### The lattice parameter a of GaSe (single layer) as a function of share of Se replaced by Te

The aim is to find the share of Se replaced by Te that brings the lattice parameter a of GaSe (single layer) to 3.8034 Å, within 0.0100 Å. Each run is a CHGNet 0.3.0 calculation in the chgnet package. For reference, the available settings are 0, 16.7, 50, 83.3 and 100 %, and no others.

We begin at 50 %, which gives 3.9737 Å. With the value too high and only one point so far, we add a run at 16.7 %, which gives 3.8344 Å. The last step went the right way but not far enough, so the next run is at 0 %, further on. It gives 3.7982 Å. With this, the target of 3.8034 Å is reached within the tolerance, and no further runs are needed. Between the runs made, 3.8034 Å is reached at about 2.4 %, according to an interpolation.